I want the biaxial strain in the (001) plane that brings the strain normal to the plane of PaIr3 (Cu3Au type) to -2.0 %, within 0.2 %, and I find it through r2SCAN calculations in VASP. The workflow only runs at a fixed set of settings, so I can choose among -2.4, -1.2, +1.2 and +2.4 % and no other values.

My first run is at +1.2 % and gives -1.0 %. So far the result has been too high. A crystal that is stretched in a plane usually gets thinner across it, which is why I chose +2.4 % for the next run. The result was -2.1 %.

This result is close enough to the target of -2.0 %, and I end the search after two runs. By interpolation between runs, the setting for exactly -2.0 % is about +2.29 %.